Screening crystals that contain iron for a set transverse speed of sound

Here we ask which of 11 crystals that contain iron comes within 0.060 km/s of a transverse speed of sound of 2.683 km/s. Calculations with SevenNet-l3i5 in SevenNet are run for one candidate after another.

Here are the values of mean nearest-neighbour distance for the candidates, known from earlier calculations.

```
candidate    structure  mean nearest-neighbour distance (Å)
AlFe3C           Pm-3m                               2.0329
Ba3CdFe2O6        C2/m                               2.2494
TiFeCu2Se4       I-42m                               2.4384
AlInFe6C2        Fm-3m                               2.0617
ScTaFe2        Heusler                               2.6647
Fe2SnPb3          Fmm2                               2.8418
Fe4N             Pm-3m                               2.0026
FeW3             Fm-3m                               2.7073
FeRhSi           P-62m                               2.4362
FePd3       Cu3Au type                               2.7562
FeNiPt            P3m1                               2.4884
```

Earlier results for crystals that contain iron show that those with a larger mean nearest-neighbour distance mostly have a lower transverse speed of sound. We use this to guide the choice among the candidates. We begin with AlInFe6C2, which gives 3.055 km/s. We are too high, which points to a crystal with a larger mean nearest-neighbour distance. With 2.2494 Å, Ba3CdFe2O6 fits, and it gives 2.722 km/s. So this crystal is the one we were searching for, and we can stop here.